### Among crystals that contain oxygen, one crystal with the wanted volume per atom

Among 13 crystals that contain oxygen, a crystal is sought whose volume per atom is 14.144 Å³, within 0.300 Å³. Each candidate is calculated in turn with PBE, using VASP 6.6.1.

For all candidates the mean atomic mass is known in advance, as listed here.

<table>
<tr><th>candidate</th><th>structure</th><th>mean atomic mass (u)</th></tr>
<tr><td>SrTiSnPbO6</td><td>P4/nmm</td><td>55.74</td></tr>
<tr><td>LiO2</td><td>Fd-3m</td><td>12.98</td></tr>
<tr><td>MnGeO3</td><td>R3c</td><td>35.11</td></tr>
<tr><td>HfTi2WO8</td><td>Pmmm</td><td>48.84</td></tr>
<tr><td>KTlO2</td><td>R-3m</td><td>68.87</td></tr>
<tr><td>ZrHfPb2O6</td><td>I4/m</td><td>78.01</td></tr>
<tr><td>Sr3GaPO7</td><td>P6_3mc</td><td>39.63</td></tr>
<tr><td>Sr2MnCrO6</td><td>P4/mmm</td><td>37.82</td></tr>
<tr><td>RbBa4Sb3O</td><td>I4/mcm</td><td>112.90</td></tr>
<tr><td>TaAuPb2O6</td><td>Fm-3m</td><td>88.83</td></tr>
<tr><td>NaLiMg2V2O8</td><td>Amm2</td><td>22.03</td></tr>
<tr><td>MgZn3GeO6</td><td>R3m</td><td>35.37</td></tr>
<tr><td>Mg7ZnO8</td><td>P2/m</td><td>22.72</td></tr>
</table>

Earlier results for crystals that contain oxygen show that those with a higher mean atomic mass mostly have a larger volume per atom. This guides the choice of candidates.

The first candidate is RbBa4Sb3O, whose volume per atom comes out as 37.931 Å³.

The value lies above the target. The next candidate has a lower mean atomic mass: NaLiMg2V2O8, at 22.03 u, which gives 11.736 Å³.

The last two results, joined by a straight line, point to a mean atomic mass near 30.38 u. The closest remaining candidate, MnGeO3 (35.11 u), gives 10.355 Å³.

With MnGeO3, the value moved the wrong way, despite the guide. The mean atomic mass does not account for everything, and further candidates are calculated. Since the result is too low, HfTi2WO8 is chosen next for its higher mean atomic mass of 48.84 u. The result is 11.510 Å³.

Drawing a straight line through the two latest results gives a mean atomic mass of about 80.15 u. ZrHfPb2O6, with 78.01 u, is closest among those left and yields 14.290 Å³.

This crystal is the one sought, and the search ends here.